# Finding the strain along [1-100] under uniaxial stress that gives Ti6AlSiC4 (P-6m2) its wanted volume per atom

This search targets a volume per atom of 12.56 Å³, within 0.01 Å³, for Ti6AlSiC4 (P-6m2). The variable is the strain along [1-100] under uniaxial stress, and PBE calculations in Quantum ESPRESSO supply each value. Runs are available at -1, 0, +1 and +2 % and at no other settings.

A first run at +1 % returns 12.49 Å³. The current result is too low, and stretching a crystal usually gives it more volume. The next run therefore uses +2 % and yields 12.57 Å³. With this result inside the tolerance, the search concludes.